This section searches for the biaxial strain in the (001) plane that brings the density of Ti2SiGe (P2/m) to 5.243 g/cm³, within 0.010 g/cm³. All runs use PBE in CP2K. Only the settings -1.5, 0, +1.5 and +3 % are open to us for calculations.

The first run, at +1.5 %, gives 5.128 g/cm³. So far the result is too low. We know that stretching a crystal usually lowers its density. This points to 0 %, which yields 5.213 g/cm³. We are moving the right way but have not yet reached the target, so we continue to -1.5 % and obtain 5.281 g/cm³. The search ends here without a setting that works. Between -1.5 % and 0 % the result crosses 5.243 g/cm³, but both values fall outside the tolerance. Of the two, 0 % comes closest with 5.213 g/cm³. A straight line between them hits the target at roughly -0.7 %.

Here are all the runs described above, listed from first to last:

```
strain (%)	density (g/cm³)
1.5	5.128
0	5.213
-1.5	5.281
```